Which of 12 crystals that contain tantalum has a density of states near the Fermi level of 0.373 states/eV per atom within 0.030 states/eV per atom is determined by PBEsol calculations in VASP, one candidate at a time. Earlier calculations give the mean nearest-neighbour distance of each candidate, listed below.

```
candidate,structure,mean nearest-neighbour distance (Å)
Ta2CoCuSn2,P3m1,2.6147
Ta3W2C5,R-3m,2.1916
TaNbCN,P6_3mc,2.1818
TiTaCo2Rh2Ru2,Pmmm,2.6259
Ti2TaVSi4,Pmmm,2.5374
Ta3Nb3Ge2,R32,2.6299
TaNbW2,Pmmm,2.7724
Hf2TaC3,P-3m1,2.2604
TaVCo2,P4/mmm,2.4727
HfTa2Nb2N5,I4mm,2.1803
TaAs,P6_3/mmc,2.5302
HfTaNiSi2,I-4m2,2.4749
```

Earlier results for crystals that contain tantalum show that those with a larger mean nearest-neighbour distance mostly have a higher density of states near the Fermi level, which guides the choice.

1. First, Ta2CoCuSn2 is calculated: 0.738 states/eV per atom.
2. This is too high, so a crystal with a smaller mean nearest-neighbour distance is next: TaVCo2, at 2.4727 Å. It gives 1.038 states/eV per atom.
3. Against the rule of thumb, TaVCo2 moved the result away from the target. The mean nearest-neighbour distance is not all that counts, and the search goes on. To lower the result, HfTa2Nb2N5 is chosen for its smaller mean nearest-neighbour distance of 2.1803 Å. It gives 0.356 states/eV per atom.

With the target of 0.373 states/eV per atom met within tolerance, this crystal ends the search. In total, three runs were made.